At which biaxial strain in the (100) plane does the mean nearest-neighbour distance of CdHg2S3 (Cm) reach 2.489 Å, within 0.002 Å? I answer this with PBEsol+D3(BJ) calculations in SIESTA 5.4.2. Runs are possible at -3, -2, -1 and 0 %, and at no settings outside this list.

At -2 %, the first calculation yields 2.479 Å. The value so far is too low. Since stretching a crystal usually moves its atoms apart, I moved to 0 %, which gave 2.497 Å. A linear estimate from the last two runs puts the target near -0.9 %, so I run at -1 %, the closest setting available. It gives 2.490 Å. This meets the target: -1 % gives 2.490 Å. I needed three runs.